### Finding a crystal with a given band gap among crystals of space group P-3m1

Among 11 crystals of space group P-3m1, which one has a band gap of 0.491 eV, within 0.030 eV? To answer this, we calculate the band gap with PBE+rVV10L in VASP 6.6.1, one candidate after another.

For each candidate, the formation energy has already been calculated. We collect these values here.

| candidate | formation energy (eV/atom) |
|---|---|
| MoTeSe | -0.44 |
| TiSn2Te6 | -0.27 |
| SnTeSe | -0.14 |
| HfRu2N3 | -0.27 |
| ReSeS | -0.23 |
| MoSeS | -0.81 |
| WTeSe | -0.27 |
| TiSn2S6 | -0.75 |
| HfMo2N3 | -0.75 |
| Sc2Ge2Se5 | -1.01 |
| WSeS | -0.71 |

Among crystals of space group P-3m1, a higher formation energy mostly goes with a smaller band gap. We use this to guide the search. We begin with SnTeSe. The result is 0.000 eV. The value is too low. A lower formation energy is called for, so MoTeSe comes next (-0.44 eV/atom). The result is 0.494 eV. The result matches the target of 0.491 eV. This crystal is the one sought.